Finding the biaxial strain in the (001) plane that gives CuAg11Sn4 (Pm) the wanted mean nearest-neighbour distance

To find the biaxial strain in the (001) plane that brings the mean nearest-neighbour distance of CuAg11Sn4 (Pm) to 2.9197 Å, within a tolerance of 0.0010 Å, a sequence of SevenNet-0 calculations was run with SevenNet. It should be kept in mind that the available settings are limited to -3, -2, -1 and 0 %.

At 0 %, the initial calculation yields 2.9352 Å. The result so far was too high, and since stretching a crystal usually moves its atoms apart, the next run used -1 %, which gave 2.9310 Å. A straight line through the last two runs reaches the target at about -3.7 %, and the nearest available setting, -3 %, gives 2.9087 Å. Drawing a straight line through the last two points suggests roughly -2.0 %, so the run is made at the nearest setting, -2 %, which yields 2.9195 Å. This lies within the tolerance, and the search ended there.